Effective hole mass across crystals that contain rubidium and choice of a crystal with the wanted value

Which of 10 crystals that contain rubidium has an effective hole mass of 0.768 mₑ, within 0.070 mₑ? To answer this, the effective hole mass was calculated for one candidate at a time with PBE in GPAW 26.7.0.

From earlier calculations, the minimum direct gap is already known for every candidate. These values are collected below.

<table>
<tr><th>candidate</th><th>structure</th><th>minimum direct gap (eV)</th></tr>
<tr><td>RbCa4AsO3</td><td>P-6m2</td><td>1.733</td></tr>
<tr><td>Rb2Sn2O3</td><td>R-3m</td><td>1.228</td></tr>
<tr><td>CsRbI2</td><td>R-3m</td><td>3.818</td></tr>
<tr><td>Rb4Br3Cl</td><td>Pm-3m</td><td>4.322</td></tr>
<tr><td>Rb2Pd3Te4</td><td>Fddd</td><td>0.647</td></tr>
<tr><td>Rb4SeS4</td><td>P-43m</td><td>1.468</td></tr>
<tr><td>RbTlSn2I6</td><td>P4/mmm</td><td>0.422</td></tr>
<tr><td>RbAgBr2</td><td>P-3m1</td><td>2.255</td></tr>
<tr><td>RbAgI2</td><td>P-3m1</td><td>2.243</td></tr>
<tr><td>RbAgIBr</td><td>R3m</td><td>2.170</td></tr>
</table>

For crystals that contain rubidium, earlier results indicate that the effective hole mass is mostly larger where the minimum direct gap is larger. This relation was used to choose candidates.

The search opens with RbAgIBr, whose effective hole mass comes out at 0.885 mₑ.

Too high. A crystal with a smaller minimum direct gap is chosen, RbCa4AsO3 (1.733 eV), and gives 2.092 mₑ.

With RbCa4AsO3, the result departs from the target instead of approaching it, so the minimum direct gap cannot be the only factor. As the value is above the target, Rb2Pd3Te4 is chosen next for its smaller minimum direct gap of 0.647 eV, and it gives 0.755 mₑ.

This matches 0.768 mₑ within the tolerance, and the search ends with this crystal.